Using the unnamed code at the PBE level, I search for the biaxial strain in the (001) plane that brings the band gap of Zr3TiO8 (I-42m) to 3.452 eV, with a tolerance of 0.006 eV. Only the settings -1.5, -0.75, 0, +0.75 and +1.5 % could be computed, so the answer has to be chosen from among them.

I start at 0 % and obtain 3.407 eV. The value so far falls short of the target. To find the right direction, I make a second run at −1.5 % and find 3.468 eV. Since the results at −1.5 % and 0 % bracket the target, I choose −0.75 %, between them, and obtain 3.440 eV. The search ended without a match. Between the adjacent settings −1.5 % and −0.75 %, the result passes through 3.452 eV, but neither run falls within the tolerance. Of the two, −0.75 % comes closest with 3.440 eV. Interpolating linearly, I estimate that the target corresponds to about −1.07 %.

The runs are summarized below in the order in which they were made.

```
strain (%)  band gap (eV)
0                   3.407
−1.5                3.468
−0.75               3.440
```